Finding the biaxial strain in the (001) plane that gives GaMo3 (Pm-3n) the wanted volume per atom

We want to find the biaxial strain in the (001) plane at which GaMo3 (Pm-3n) has a volume per atom of 15.274 Å³, give or take 0.020 Å³. To find it, we run PBE in GPAW 26.7.0. We can only run the calculation at a fixed set of settings, namely 0, +0.75, +1.5 and +2.25 %.

At +1.5 %, the first calculation comes out at 15.605 Å³. The value so far is too high. We know that stretching a crystal usually gives it more volume, so the next setting should lie on the side that corrects this. That points to +0.75 %, which gives 15.443 Å³. A linear estimate from the last two points puts the target near -0.03 %. So we go to 0 %, the closest available setting, and get 15.282 Å³. Since this is within the tolerance of the target value, there is no need for another run.

For reference, here is every run in the order it was made.

| strain (%) | volume per atom (Å³) |
|---|---|
| 1.5 | 15.605 |
| 0.75 | 15.443 |
| 0 | 15.282 |